For LaMg7 (P4/mmm), the maximum zone-centre phonon frequency without LO shift depends on the biaxial strain in the (001) plane. The search seeks a maximum zone-centre phonon frequency without LO shift of 240.23 cm⁻¹, within 0.50 cm⁻¹. The calculations use the unnamed code with PBEsol. Calculations are available only at -2, -1, 0, +1 and +2 %.

The search starts at 0 %. This gives 239.34 cm⁻¹. This is too low. One run does not show which way to go. A second run is made at +2 %. It gives 234.96 cm⁻¹.

The direction was wrong. A run at -1 % follows on the other side. The result is 241.66 cm⁻¹. The results for -1 % and 0 % lie on either side of the target of 240.23 cm⁻¹. These two settings are neighbours, so no setting between them is available. Neither result is within the tolerance. The nearer one is 0 %, at 239.34 cm⁻¹. A straight line between them gives about -0.4 %.